Sought: the biaxial strain in the (001) plane that brings the minimum direct gap of BaSrZrSnO6 (F-43m) to 4.27 eV, within 0.03 eV. Each run uses PBEsol in Quantum ESPRESSO 7.5. The available settings are -1.2, 0, +1.2 and +2.4 %. No other setting can be run.

Starting at +2.4 %, the result is 3.89 eV. The first run used the setting at one end of the range, and its result was too low. Only settings on one side remain, so the next run used 0 %, which gave 4.28 eV. Since the result is within the tolerance, the search ends. By interpolation between runs, the exact value 4.27 eV corresponds to about +0.06 %.